We look among 10 crystals of space group R3 for a band gap of 4.50 eV, within 0.10 eV. The band gap is computed for a single candidate at a time, using G0W0@PBE in VASP. The atom positions and cell shapes come from an earlier relaxation with PBEsol.

We already know the mean atomic mass of all candidates. Here it is.

```
candidate	mean atomic mass (u)
Mg2VBO6	20.64
LiHfTiBiO6	53.83
ZnCdSn2O6	51.12
MgCdGeSnO6	42.40
CsCdN3O6	34.85
VCd2BO6	38.26
AlGa2InO6	37.72
Sc2GaInO6	37.04
AlGa3S6	42.85
Li2TaSbO6	41.26
```

The choice follows a trend seen in earlier results for crystals of space group R3. In these crystals, the band gap mostly falls as the mean atomic mass rises. A higher mean atomic mass usually means a smaller band gap.

The search begins with Mg2VBO6. The calculation gives 5.20 eV.

Too high. CsCdN3O6 has a higher mean atomic mass, namely 34.85 u, so it comes next. It gives 5.07 eV.

The result is above the target. We turn to a crystal with a higher mean atomic mass: VCd2BO6, at 38.26 u. Its result is 3.90 eV.

A straight line through the last two results puts the target at a mean atomic mass of about 36.51 u. Of the crystals left, Sc2GaInO6 comes closest, at 37.04 u. It gives 4.83 eV.

That is too high. So the next crystal should have a higher mean atomic mass. We pick AlGa2InO6, with 37.72 u. It gives 4.43 eV.

That is close enough to 4.50 eV. The search among the crystals ends here.